Question: at which biaxial strain in the (100) plane does the in-plane stress of HfTiWMoO8 (Pmmm) reach 6.7 GPa, within 0.5 GPa? The answer is obtained from PBE calculations in VASP 6.6.1. Calculations are available only at -2, -1, +1 and +2 %.

At -1 %, the calculation yields -3.3 GPa.

It is known that more stretching needs more tensile stress. As the value so far is too low, the search continued with +2 %. The result was 6.4 GPa. This satisfies the tolerance for the target value 6.7 GPa, and the search ends after two runs.